The question here is which of 11 films that contain boron reaches a density of states near the Fermi level of 0.355 states/eV per atom, give or take 0.020 states/eV per atom. We calculated the density of states near the Fermi level one candidate at a time, using PBE in GPAW.

We start from the mean nearest-neighbour distances of the candidates, which were calculated before:

```
candidate       crystal structure                   film  mean nearest-neighbour distance (Å)
Co2MoB4(001)                 Immm                 18.6 Å                                 1.94
MnCrB8(100)                  C2/m                 10.8 Å                                 1.78
Sc2BC2(110)                I4/mmm                  4.7 Å                                 1.77
MoB2(11-20)                  R-3m                  9.1 Å                                 1.90
CrFeBP(100)                Pmn2_1                  5.1 Å                                 2.12
TiTaB2(10-10)                R-3m                  3.7 Å                                 2.01
W4BO(100)                   I-4m2                  8.7 Å                                 2.12
VB2(11-20)                      –  8 Å, V at the surface                                 1.90
V2BC(110)                  P4/mmm                  4.2 Å                                 2.07
FeCoB2(010)                  Amm2                  5.7 Å                                 1.92
ZrNbSiB(11-20)                R3m                  6.8 Å                                 2.31
```

To pick candidates, we used a trend from earlier results for films that contain boron. There, a larger mean nearest-neighbour distance mostly comes with a higher density of states near the Fermi level.

1. For CrFeBP(100), our first candidate, we get a density of states near the Fermi level of 0.566 states/eV per atom.
2. The result is too high. Co2MoB4(001), with a mean nearest-neighbour distance of 1.94 Å, is a candidate with a smaller mean nearest-neighbour distance, and it gives 0.364 states/eV per atom.

This crystal fits the target of 0.355 states/eV per atom, and the search ends after two runs.